YGa2 (P6/mmm): setting the basal-plane Drude plasma energy by pressure

We want to know at what pressure the basal-plane Drude plasma energy of YGa2 (P6/mmm) comes to 5.091 eV, give or take 0.007 eV. To find out, we run r2SCAN in VASP. The settings we are able to run are 0, 1, 2 and 4 GPa, and no others.

We start at 4 GPa and get 5.187 eV.

The first run used the setting at one end of the range, and its result was already too high. That leaves only the settings on one side, so the next run uses 1 GPa, which gives 5.091 eV.

That falls within the tolerance, so the search is finished.